### Selecting among crystals of space group Pm-3n by shear modulus

Which of 11 crystals of space group Pm-3n reaches a shear modulus of 146.03 GPa, within 2.00 GPa? Candidates are calculated one after another with PBEsol in VASP. Earlier calculations give the mean nearest-neighbour distance for each candidate:

```
candidate  mean nearest-neighbour distance (Å)
W                                        2.592
Cr3Si                                    2.298
AlMo3                                    2.535
GaMo3                                    2.530
V3As                                     2.407
Ta3Si                                    2.612
PtMo3                                    2.552
Cr3Ge                                    2.330
Zr3Tl                                    2.875
Nb3Os                                    2.629
Cr3Ga                                    2.334
```

For crystals of space group Pm-3n, earlier results link a larger mean nearest-neighbour distance to a lower shear modulus in most cases. This trend guides which candidate comes next.

First run: GaMo3, giving 127.50 GPa.

To raise the value, V3As (mean nearest-neighbour distance 2.407 Å, so smaller) is tried: 116.68 GPa.

For V3As, the result departs from the target despite its mean nearest-neighbour distance. The search goes on. Cr3Si follows, chosen for its smaller mean nearest-neighbour distance of 2.298 Å. Result: 167.77 GPa.

From a straight line through the last two points, the target lies at a mean nearest-neighbour distance of roughly 2.344 Å. Cr3Ga, with 2.334 Å, comes closest and gives 130.91 GPa.

Linear estimate: mean nearest-neighbour distance near 2.319 Å. The nearest remaining candidate, Cr3Ge at 2.330 Å, gives 145.75 GPa.

The target is met within the tolerance, and this crystal ends the search.